At which biaxial strain in the (0001) plane does Ga8Se5S3 (P3m1) have a mean nearest-neighbour distance of 2.4018 Å, within 0.0010 Å? To be answered by PBEsol+D3(BJ) calculations in GPAW 26.7.0. Runs are available only at -1, 0, +1 and +2 %.

The first calculation, at +1 %, gives 2.4118 Å. Because stretching a crystal usually moves its atoms apart, a value that is too high calls for a step toward -1 %. Run at -1 %: 2.3979 Å. From a linear fit to the last two runs, target near -0.4 %. Closest setting 0 % gives 2.4047 Å. Search ends without a match. The target, 2.4018 Å, falls between the results for the adjacent settings -1 % and 0 %, and both miss the tolerance. 0 % comes closest with 2.4047 Å. A straight line between them crosses the target near -0.4 %.